A screen of crystals that contain magnesium for a chosen band gap

Among 10 crystals that contain magnesium, we look for one whose band gap comes to 1.1 eV, with a tolerance of 0.1 eV. We compute the band gap candidate by candidate, using PBE+D3(BJ) in SIESTA. For the geometry, we rely on a prior relaxation with PBEsol. The table below lists the known mean atomic mass of each candidate.

| candidate | structure | mean atomic mass (u) |
|---|---|---|
| Mg2Zn2OF6 | Pmmn | 28.1 |
| Ca2Mg2OF6 | Pmmn | 23.5 |
| MgCd4Se5 | I-4m2 | 86.9 |
| Mg2Zn3O5 | Imm2 | 32.5 |
| Mg3ZnSe4 | R-3m | 56.8 |
| MgZn2Te2Se | Imm2 | 81.5 |
| Mg2SiGeO6 | Cc | 24.5 |
| MgZn3S4 | Pmn2_1 | 43.6 |
| Mg2Hg2OF6 | Pmmn | 52.7 |
| MgSn2O5 | Cmcm | 42.7 |

For crystals that contain magnesium, earlier results link a higher mean atomic mass to a smaller band gap in most cases, and this guides the choice.

We start with Mg2Zn3O5, whose band gap comes out at 1.6 eV. This is above the target, so we pick a crystal with a higher mean atomic mass next: MgSn2O5, with a mean atomic mass of 42.7 u. It gives 1.9 eV. The result for MgSn2O5 moves away from the target, against the rule of thumb, so the mean atomic mass is not all that counts. We continue the search. Since the last value is too high, the next candidate is Mg3ZnSe4, with a higher mean atomic mass of 56.8 u. We obtain 1.1 eV. This matches 1.1 eV within the tolerance, so the search ends here after three runs.